## Tuning the in-plane stress of Sn4TeSe2S (Pmm2) by biaxial strain in the (001) plane

For Sn4TeSe2S (Pmm2), the biaxial strain in the (001) plane is adjusted until the in-plane stress comes to 1.4 GPa, within 0.2 GPa. The in-plane stress is calculated with LDA in SIESTA. Runs are available only at -2, -1, +1 and +2 %.

Run one is at −1 % and gives −1.2 GPa. So far the result is too low. Because more stretching needs more tensile stress, the search moved to +1 %. That run gave 1.0 GPa. The value moved toward the target but fell short. So the next run goes further, to +2 %. It gives 2.0 GPa. No available setting reaches 1.4 GPa within the tolerance. The bracketing neighbours are +1 % and +2 %. The closest result is 1.0 GPa, from +1 %. A straight line through both results crosses the target at roughly +1.4 %.